Which of 12 crystals that contain tin has a mean nearest-neighbour distance of 2.1009 Å, within 0.0400 Å? I calculate the mean nearest-neighbour distance with PBEsol in GPAW, one candidate at a time.

For every candidate, the mean atomic mass is known in advance and given below.

| candidate | mean atomic mass (u) |
|---|---|
| Sr2TaSnO6 (P4/mmm) | 57.09 |
| CsSnIBrCl (P4/mmm) | 98.77 |
| ZnSnO3 (R32) | 46.42 |
| Sn2SeS (P2_1/c) | 87.11 |
| HfTiSnPbO6 (F-43m) | 64.83 |
| Cs2SnPbBr2Cl4 (I4/mmm) | 89.33 |
| Ni3Sn4 (C2/m) | 92.99 |
| K2Sn2TeC (P3m1) | 75.87 |
| Zr2HfSnO8 (P-1) | 50.64 |
| Ge3SnSe4 (Pm) | 81.56 |
| Mn2CuSn (Ama2) | 73.03 |
| Cd2Sn2TeS3 (P3m1) | 85.75 |

Earlier results for crystals that contain tin show that those with a higher mean atomic mass mostly have a larger mean nearest-neighbour distance. I use this to choose the next candidate. The first candidate is Cd2Sn2TeS3, with a mean nearest-neighbour distance of 2.6507 Å. Too high, so I move to a lower mean atomic mass and pick Sr2TaSnO6 (57.09 u). The result is 2.1839 Å. Drawing a straight line through the last two points, I expect the target near a mean atomic mass of 51.99 u. I take Zr2HfSnO8, at 50.64 u the nearest one left, and get 2.0757 Å. With this crystal the search is complete after three runs.